**Selecting a crystal from crystals with the half-Heusler structure that contain tin by its elastic constant C12**

This section asks which of 12 crystals with the half-Heusler structure that contain tin reaches an elastic constant C12 of 47.3 GPa, to within 2.0 GPa. Candidates are calculated one by one with PET-OMAD-S in UPET. For each candidate, the formation energy is available from earlier calculations. The table that follows gives these values.

```
candidate  formation energy (eV/atom)
LiMgSn                          −0.13
MgAuSn                          −0.47
LiAlSn                          −0.19
ScAgSn                          −0.51
LuZnSn                          −0.40
MgZnSn                          −0.13
LuHgSn                          −0.38
ZrPdSn                          −0.83
MgCuSn                          −0.20
ScAuSn                          −0.83
LuAuSn                          −0.82
ScCuSn                          −0.61
```

Within crystals with the half-Heusler structure that contain tin, earlier results show a trend. Those whose formation energy is higher mostly have an elastic constant C12 that is lower. This trend guides which candidate is taken next.

Beginning with MgAuSn, the calculated elastic constant C12 is 55.6 GPa. Since the result lies above the target, a crystal with a higher formation energy is taken next: LuZnSn, at −0.40 eV/atom, which gives 46.7 GPa. This value is within the tolerance. The search thus ends after two runs with this crystal.